This search goes through 9 crystals of space group R-3m that contain sulfur to find one with a lattice parameter a of 4.02 Å within 0.03 Å. The calculations use r2SCAN+rVV10 in VASP, one crystal at a time.

To guide the choice, the table below gives the known mean atomic mass of every candidate.

```
candidate  mean atomic mass (u)
In2S3                      65.2
LiYS2                      40.0
TiS2                       37.3
Bi2S3                     102.8
NaYS2                      44.0
MnS2                       39.7
NbS2                       52.3
Bi2Se2S                   121.6
AlS                        29.5
```

Among crystals of space group R-3m that contain sulfur, a higher mean atomic mass has mostly gone together with a larger lattice parameter a in earlier results. The search uses this as a guide.

The first candidate is LiYS2, and its lattice parameter a comes out as 3.89 Å. To bring the value up, we go to a higher mean atomic mass. The candidate NbS2, at 52.3 u, gives 3.37 Å. This does not follow the rule of thumb: NbS2 takes the result away from the target. Other factors besides the mean atomic mass play a part, and the search goes on. Since the value is too low, the next candidate is Bi2Se2S, with a higher mean atomic mass of 121.6 u. Its result is 4.10 Å. Since the value is too high, the next candidate is Bi2S3, with a lower mean atomic mass of 102.8 u. Its result is 4.02 Å. This crystal therefore meets the requirement, which completes the search.